Calculations with HSE06@PBE in GPAW were used to find the biaxial strain in its plane at which PbO (single layer) attains a band gap of 3.358 eV, within 0.020 eV. Prior to these calculations, the structures were relaxed with PBE. Results can be obtained at -2, -1, 0, +1 and +2 %, and at no other settings.

The search was begun at -2 %, where 3.702 eV was obtained. Since the first run, at the outermost setting, gave too high a value, only one direction was left open. Accordingly, -1 % was examined next, and 3.611 eV was obtained. A linear estimate from the last two runs places the target near +1.8 %. The run was made at +2 %, the closest setting available, and gave 3.357 eV. The value agrees with the target of 3.358 eV within the tolerance, and the search was therefore stopped after three runs.